We want the lattice parameter a of AlB2As3 (P-3m1) to come to 3.349 Å, give or take 0.001 Å, and we look for the pressure that does this. Each run is a PBE+D3(BJ) calculation in GPAW. The available settings are 0, 0.5, 1 and 1.5 GPa, and no others can be used for a run.

We begin with 0 GPa, which gives 3.361 Å.

The value so far is too high. Since pressure usually shortens the lattice parameters, the next run uses 1 GPa, which gives 3.349 Å.

This is close enough to 3.349 Å, so the search is complete after two runs.